# Selection among films with (100) faces that contain platinum by maximum atomic spin moment

The aim is to find, among 13 films with (100) faces that contain platinum, a crystal whose maximum atomic spin moment equals 3.100 μB to within 0.090 μB. Candidates are evaluated successively by PBEsol calculations with GPAW. Earlier calculations provide the density of states near the Fermi level for every candidate, as summarised in the following table.

\begin{tabular}{lrrr}
\hline
candidate & crystal structure & film & DOS within 0.2 eV of the Fermi level (states/eV per atom) \\
\hline
PdPt3Ru(100) & – & 8 Å, Ru at the surface & 1.55 \\
FeCoPt(100) & Imm2 & 5.3 Å & 1.08 \\
FeNi2Pd2Pt(100) & C2 & 8.7 Å & 1.13 \\
Fe2PdPt(100) & I4/mmm & 7.6 Å & 0.99 \\
VPt3(100) & I4/mmm & 3.8 Å & 1.22 \\
Ni4Pt(100) & C2/m & 10.8 Å & 1.65 \\
Fe3Ni2Pt(100) & Cmmm & 7.2 Å & 1.03 \\
Co2PtIr(100) & I-4m2 & 5.5 Å & 1.79 \\
Ni3Pd2Pt(100) & – & 13 Å, Pt at the surface & 1.68 \\
Zr3TiZnPt(100) & – & 11 Å, Ti at the surface & 1.29 \\
AlCo2Pt(100) & I4/mmm & 9.1 Å & 1.19 \\
NiPdPt3(100) & – & 8 Å, Ni at the surface & 1.75 \\
Co4NiPt2(100) & C2/m & 12.7 Å & 1.22 \\
\hline
\end{tabular}

As earlier results for films with (100) faces that contain platinum show, candidates whose density of states near the Fermi level is higher usually have a maximum atomic spin moment that is smaller. The search is steered by this trend. The initial candidate, Co4NiPt2(100), returns a maximum atomic spin moment of 1.918 μB. The result being too low, the search proceeds to Fe2PdPt(100), whose density of states near the Fermi level of 0.99 states/eV per atom is lower. It returns 3.052 μB. This identifies the crystal sought, and no further candidates need to be examined.